**Searching among crystals that contain silicon for a crystal with a set effective hole mass**

I search 13 crystals that contain silicon for an effective hole mass of 0.593 mₑ, within 0.070 mₑ, calculating each candidate in turn with PBEsol in Quantum ESPRESSO 7.5.

Earlier calculations provide the band gap for all candidates, as follows.

```
candidate	band gap (eV)
Si5SnC6 (P3m1)	0.8
Sc2GaInSi4O14 (C2)	3.9
Sc2SiSnO7 (Cm)	4.0
Si9Ge (Imm2)	0.4
SiGe5N8 (R-3m)	2.1
Hf2SiPbO8 (I-4m2)	2.1
HfSiO4 (R-3m)	1.7
SiSe2 (C2)	1.4
ZrSi2SnO8 (Immm)	2.4
Li2TiSiO5 (P4/nmm)	3.4
HfTi3Ni4Si4 (P-43m)	0.8
TiSiO4 (I4_1md)	1.6
ZrSi5C6 (P3m1)	0.7
```

I choose the next candidate using a trend seen earlier for crystals that contain silicon: where the band gap is larger, the effective hole mass is mostly larger as well.

My first run is for Hf2SiPbO8, and the result is 1.460 mₑ. The result is above the target. Next is Si9Ge, with a smaller band gap of 0.4 eV, which gives 0.207 mₑ. Below the target. A crystal with a larger band gap comes next, SiSe2 with 1.4 eV, giving 1.161 mₑ. Above the target. A crystal with a smaller band gap comes next, ZrSi5C6 with 0.7 eV, giving 0.272 mₑ. Too low, so I move to a larger band gap and pick Si5SnC6 (0.8 eV). The result is 0.606 mₑ. This crystal meets the target, and I end the search.